At which biaxial strain in its plane does the band gap of WMoS4 (single layer) come to 1.53 eV, within 0.04 eV? This question is addressed by r2SCAN calculations performed with GPAW. The search is restricted to the discrete settings 0, +1, +2 and +4 %.

A first run is performed at +2 % and gives 1.29 eV.

As the result lies below the target and the direction of change is not yet known, a second calculation is carried out at +1 %. It gives 1.51 eV.

The target is reproduced within the tolerance, and the search terminates at this point.